## Target density for ZrHf3O8 (P-4m2): scan of biaxial strain in the (001) plane

Calculations with PBE in VASP 6.6.1 determine the biaxial strain in the (001) plane that brings the density of ZrHf3O8 (P-4m2) to 9.38 g/cm³ within 0.02 g/cm³. Runs are possible only at -3, -2, -1 and 0 %.

At 0 %: 9.24 g/cm³. -2 % comes next, because the value is too low and stretching a crystal usually lowers its density. It yields 9.53 g/cm³.

A straight line through the last two runs reaches the target at about -1.0 %. The nearest available setting, -1 %, gives 9.39 g/cm³. The search is complete after three runs, as this result lies within tolerance.